A search of crystals of space group Fd-3m for a prescribed mean nearest-neighbour distance

Calculations with HSE06 in the unnamed plane-wave code are made, one candidate after another, to find which of 9 crystals of space group Fd-3m reaches a mean nearest-neighbour distance of 2.660 Å within 0.010 Å. The mean atomic mass is already known for each candidate and is listed below:

<table>
<tr><th>candidate</th><th>mean atomic mass (u)</th></tr>
<tr><td>Sr2NF</td><td>52</td></tr>
<tr><td>TiO2</td><td>27</td></tr>
<tr><td>PbSe2</td><td>122</td></tr>
<tr><td>Nb</td><td>93</td></tr>
<tr><td>ZrS2</td><td>52</td></tr>
<tr><td>Ta</td><td>181</td></tr>
<tr><td>SnS2</td><td>61</td></tr>
<tr><td>SnSe2</td><td>92</td></tr>
<tr><td>PbS2</td><td>90</td></tr>
</table>

Earlier results for crystals of space group Fd-3m show that those with a higher mean atomic mass mostly have a larger mean nearest-neighbour distance. This guides the choice of candidates. Starting with SnS2, one obtains a mean nearest-neighbour distance of 2.567 Å. Since the value is too low, PbS2 is calculated next, its mean atomic mass (90 u) being higher. The result is 2.664 Å. The target is reached by PbS2, with 2.664 Å. A total of two runs was needed.